Finding the strain along [0001] under uniaxial stress at which SiC (P6_3mc) reaches a chosen mean nearest-neighbour distance

The question is at which strain along [0001] under uniaxial stress the mean nearest-neighbour distance of SiC (P6_3mc) reaches 1.8629 Å, to within 0.0030 Å. We answer it by calculation with EDIP in LAMMPS 22 Jul 2025. It is worth stating the constraint explicitly: the only settings available for runs are -4.5, -3, -1.5 and 0 %.

Starting at -4.5 %, we find 1.8381 Å.

The value so far is too low. Since stretching a crystal usually moves its atoms apart, the next setting should lie on the side this indicates, and so we take -3 %, which gives 1.8548 Å.

We are closer, though not yet there. Continuing to 0 %, we find 1.8889 Å.

With the target between the values at -3 % and 0 %, we choose -1.5 %, which sits between them, and get 1.8717 Å.

Between the neighbouring settings -3 % and -1.5 % the result passes the target of 1.8629 Å, yet neither run falls within the tolerance. The best we have is -3 %, which gives 1.8548 Å. If we interpolate linearly, the target corresponds to about -2.3 %.